**Matching a required elastic constant C44 among crystals of space group Fm-3m that contain platinum**

Which of 13 crystals of space group Fm-3m that contain platinum has an elastic constant C44 of 111 GPa, within 5 GPa? The elastic constant C44 is calculated with PBEsol in VASP 6.6.1 for one candidate at a time.

Earlier calculations give the formation energy of each candidate, as listed below.

```
candidate  formation energy (eV/atom)
LiPt7                          -0.251
Cs2PtCl6                       -1.343
CoPt7                          -0.022
AgPt7                          -0.008
Cs2PtI6                        -1.043
FeNi6Pt                        -0.061
AuPt7                           0.030
Co7Pt                           0.006
Cs2PtBr6                       -1.219
CuPt7                          -0.075
CdPt7                          -0.114
GaPt7                          -0.224
K2PtCl6                        -1.278
```

For crystals of space group Fm-3m that contain platinum, previous results indicate that the elastic constant C44 is mostly higher where the formation energy is higher. The search uses this to select candidates.

The calculation for the first candidate, Cs2PtBr6, yields 8 GPa. To raise the value, a crystal with a higher formation energy is needed. CdPt7, with -0.114 eV/atom, gives 88 GPa. The result is too low. The next candidate therefore has a higher formation energy: Co7Pt, at 0.006 eV/atom, which gives 160 GPa. A linear estimate from the last two results places the target near a formation energy of -0.076 eV/atom. The closest remaining candidate is CuPt7, at -0.075 eV/atom, which yields 109 GPa. This crystal meets the target, and the search ends after four runs.